The question for AlInAs2 (P-3m1) is at which share of As replaced by Sn its lattice parameter c reaches 6.51 Å, within 0.02 Å. We are answering it with PBEsol calculations in VASP. We can carry out the calculations at 0, 5.56, 12.5 and 25 %, and at no other settings.

Starting from 25 %, we get 6.94 Å.

A value that is too high from the very end of the range narrows things down to one side. Our next run therefore used 5.56 %, and it returned 6.51 Å. We are now within the tolerance of the target, so no further runs are needed. In total the search took two runs.